# Screening of crystals of space group P4/mmm by net spin moment per atom

Of 10 crystals of space group P4/mmm, the one whose net spin moment per atom equals 0.321 μB to within 0.040 μB is to be identified. Calculations are done singly, with r2SCAN using VASP 6.6.1. The geometries were not relaxed in these calculations but taken from an earlier relaxation with PBEsol. Earlier calculations provide the density of states near the Fermi level for every candidate, as given in the following table.

| candidate | DOS within 0.2 eV of the Fermi level (states/eV per atom) |
|---|---|
| CdFeO2 | 0.3 |
| Co2NiRu | 1.1 |
| VCrN2 | 0.9 |
| Ca2FeCuO4 | 0.1 |
| BaRu2Sb2S | 0.6 |
| Al4Co2NiIr | 0.3 |
| MnFe6Ge | 0.7 |
| SrTi3O6 | 0.2 |
| TaFePb2O6 | 0.1 |
| MnFePb2O6 | 0.3 |

Previous results for crystals of space group P4/mmm point to a common tendency, namely that a higher density of states near the Fermi level mostly accompanies a larger net spin moment per atom. This informs the choice.

First, VCrN2 was calculated, giving 0.848 μB. The result exceeds the target. The next candidate is therefore BaRu2Sb2S, whose density of states near the Fermi level is lower at 0.6 states/eV per atom. Its result was 0.329 μB. The result matches the target of 0.321 μB, so this is the crystal that was looked for. The search took two runs.